For MoC (WC type), the change in volume per atom depends on the pressure. This search finds the pressure that gives a change in volume per atom of −1.3 %, within 0.2 %. The calculations are done with PBE in Quantum ESPRESSO. The available settings are limited to 5, 10, 15 and 20 GPa.

A first calculation is made at 20 GPa. It returns −5.0 %. The first run used the setting at one end of the range, and its value is too low. Only settings on one side of it remain. The next run uses 10 GPa. It gives −2.7 %. The linear estimate through the two latest points is 3.9 GPa. Rounded to an available setting, this is 5 GPa. The calculation there gives −1.4 %. This value lies within the tolerance. The search is complete after three runs.